Strain along [010] under uniaxial stress as a route to a target uniaxial stress in AlGa3Sb4 (Amm2)

Calculations with LDA in VASP are used to find the strain along [010] under uniaxial stress at which AlGa3Sb4 (Amm2) has a uniaxial stress of -0.73 GPa. A deviation of up to 0.20 GPa is accepted. Runs can only be done at -2, -1, +1 and +2 %.

At -2 %, the first value is -1.78 GPa. So far the result is too low. It is known that more stretching needs more tensile stress. This points to -1 % as the next setting, which gives -0.87 GPa. This is within the tolerance. The search is complete.